### A crystal with the chosen maximum gap near the Fermi level among point defects in crystals that contain silicon

The question is which of 13 point defects in crystals that contain silicon has a maximum gap near the Fermi level of 1.76 eV, within 0.10 eV. The maximum gap near the Fermi level is calculated for one candidate at a time with PBEsol in the unnamed plane-wave code.

Earlier calculations provide the distance to the site's neighbours for all candidates, listed here.

```
candidate   crystal structure                      defect  mean distance to neighbours (Å)
Hf2SiSnO8               I-4m2  Ge-doped, cell of 48 atoms                            1.763
ZnSiP2                  I-42d  Sb-doped, cell of 40 atoms                            2.666
Cs2SiF6                 Fm-3m  Ge-doped, cell of 36 atoms                            1.818
ScGaSiGeO7                 P1   B-doped, cell of 44 atoms                            1.481
ZnSiO3                   Imm2                     8.33% N                            1.806
SiGeSnN4                   Pm                     12.5% C                            1.907
TiSi3O8                  P2/m  Er-doped, cell of 48 atoms                            2.091
MgSiO3                   Cmcm  Bi-doped, cell of 30 atoms                            2.294
SiGeSn2O8                Imm2  In-doped, cell of 48 atoms                            2.101
Si15Ge                     Cm  In-doped, cell of 48 atoms                            2.562
Mg2SiO4                 P-3m1   F-doped, cell of 42 atoms                            1.935
TiNi4SiO8               F-43m  Sb-doped, cell of 28 atoms                            2.239
Si2N2O                 Cmc2_1  Nb-doped, cell of 40 atoms                            1.956
```

The choice is guided by earlier results for point defects in crystals that contain silicon. In these, crystals with a larger distance to the site's neighbours mostly have a smaller maximum gap near the Fermi level. F-doped Mg2SiO4 is calculated first and gives 3.01 eV. Since the value is too high, a larger distance to the site's neighbours is needed. In-doped SiGeSn2O8 has 2.101 Å and gives 1.71 eV. That matches the target of 1.76 eV, and the search stops after two runs.